### Data on SiGeSn2 (Pmm2): volume per atom versus biaxial strain in the (100) plane

The search described below seeks the biaxial strain in the (100) plane at which SiGeSn2 (Pmm2) has a volume per atom of 27.67 Å³, within 0.05 Å³, with every run done with PET-OMAD-S in UPET 0.3.1. Runs are available at -0.75, 0, +0.75 and +1.5 % and at no other settings, which means the setting in question can only be one of these.

The initial run is made at 0 % and gives 27.55 Å³.

It is known that stretching a crystal usually gives it more volume. With the current value too low, this pointed the search toward +0.75 %, and the run there gave 27.78 Å³.

The settings 0 % and +0.75 % sit next to each other and their results enclose 27.67 Å³, but both fall outside the tolerance. Of the two, +0.75 % comes closest, at 27.78 Å³. A straight line drawn between the results meets the target at roughly +0.39 %.